We search 10 crystals that contain tantalum for an elastic constant C44 of 104.92 GPa within 4.00 GPa, running PET-OMat-S in UPET 0.3.1 on one candidate after another. For each candidate, the formation energy is known from earlier calculations and appears in the following table.

```
candidate	structure	formation energy (eV/atom)
TaWMo2N2	P4mm	-0.45
Ta4Co4NiRu	P4/mmm	-0.15
TaNbWSi6	I4mm	-0.39
Ta6Si2Ge	P-62m	-0.37
TaNiSi2	I4/mmm	-0.18
TiTaAl2Co4	P4/mmm	-0.46
MgTaHg6	P-6m2	0.25
Ta3Al5	P4/mmm	-0.21
TiTa3Si4	Pm-3m	-0.17
Hf3Ta2Si	P6_3/mmc	0.05
```

The choice draws on earlier results for crystals that contain tantalum: where the formation energy is higher, the elastic constant C44 is mostly lower.

Starting with Hf3Ta2Si, we obtain 61.29 GPa. The result falls short of the target. We move to a lower formation energy and take Ta4Co4NiRu (-0.15 eV/atom), which yields 73.96 GPa. Too low. The next choice is Ta6Si2Ge, with a lower formation energy of -0.37 eV/atom, and it returns 104.49 GPa. This crystal meets the target of 104.92 GPa, so the search ends after three runs.